# A target electron affinity among sheets that contain tungsten

The task: find one of 10 sheets that contain tungsten whose electron affinity is 4.310 eV, within 0.020 eV. We calculate candidates one by one with LDA in GPAW. Here is the mean nearest-neighbour distance of each candidate, as known from earlier calculations.

| candidate | form | mean nearest-neighbour distance (Å) |
|---|---|---|
| WTe2 | single layer | 2.69 |
| WMo3Se2S6 | single layer | 2.39 |
| WSe2 | turned 180°, Se over a hollow | 2.51 |
| WO2 | single layer | 2.01 |
| WTeSe | 4 layers | 2.57 |
| NbReW2S8 | single layer | 2.38 |
| WS2 | 4 layers | 2.38 |
| WSeS | 2 layers | 2.43 |
| W3MoTe8 | single layer | 2.68 |
| W2SeS3 | single layer | 2.40 |

Among sheets that contain tungsten, a larger mean nearest-neighbour distance mostly goes with a smaller electron affinity, as earlier results show. This guides our next pick.

The first candidate is W2SeS3. Its electron affinity comes out as 3.839 eV. The value falls short. We choose NbReW2S8, whose mean nearest-neighbour distance of 2.38 Å is smaller. The calculation yields 4.302 eV. This is within the tolerance of the target, and the search stops after two runs.